Which of 17 films that contain silicon has a work function of 4.825 eV, within 0.060 eV? We calculated the work function with PBEsol in VASP, one candidate at a time. Earlier calculations give the mean nearest-neighbour distance of every candidate. These values are listed below.

```
candidate          crystal structure                    film  mean nearest-neighbour distance (Å)
WSi2(001)                     I4/mmm                  15.7 Å                                2.568
Ir3SiGe2(001)                      –  9 Å, Si at the surface                                2.414
Ni2Si(010)                      Pnma                   3.7 Å                                2.336
NiPd2IrSi2(11-20)               P3m1                   7.9 Å                                2.364
NiPdSi2(100)                    P2_1                  13.4 Å                                2.358
Co2NiSi6(100)                   Immm                   5.6 Å                                2.286
Hf3Ti2Si10(001)                    –  9 Å, Ti at the surface                                2.494
CaSi(001)                       Cmcm                   3.9 Å                                2.654
NiSi2(111)                         –  9 Å, Si at the surface                                2.306
TiTaAlSi(11-20)                    –  7 Å, Al at the surface                                2.510
NiSi(001)                      P2_13                   6.7 Å                                2.300
CoNi2Si6(110)                   Immm                   6.2 Å                                2.274
Pd6Si2Ge(10-10)                P-62m                  22.7 Å                                2.435
Y3Si2I(11-20)                  P-3m1                   8.3 Å                                2.804
LiZrSiAs(100)                 P4/nmm                   7.3 Å                                2.514
WSiGe(100)                         –  8 Å, Ge at the surface                                2.578
NiSi2P3(010)                       –  11 Å, P at the surface                                2.237
```

We guided the choice by a trend seen in earlier results for films that contain silicon. Those with a larger mean nearest-neighbour distance mostly show a smaller work function.

1. For Y3Si2I(11-20), the first candidate, the work function is 3.494 eV.
2. The value is too low. The next candidate, Hf3Ti2Si10(001), has a smaller mean nearest-neighbour distance of 2.494 Å and gives 4.619 eV.
3. A straight line through the last two results puts the target at a mean nearest-neighbour distance of about 2.437 Å. Of the remaining candidates, Pd6Si2Ge(10-10) comes nearest (2.435 Å). It gives 4.805 eV.

This crystal meets the target of 4.825 eV, and the search ends.